### Tuning the volume per atom of Zr2Nb3N5 (R-3m) through the pressure

The aim of this part of the work was to locate the pressure for which the volume per atom of Zr2Nb3N5 (R-3m) equals 11.265 Å³ within a tolerance of 0.010 Å³. The calculations were carried out with PET-MAD-S 1.6 in UPET. Since runs are possible only at 0, 1.5, 3 and 4.5 GPa, the answer is restricted to these values.

The search started from 0 GPa, which gives a value of 11.337 Å³.

It is known that pressure lowers the volume per atom. As the current result was too high, this pointed to 1.5 GPa as the next setting, and the run there gave 11.265 Å³.

This is close enough to the target of 11.265 Å³ to fall within the tolerance, which ended the search.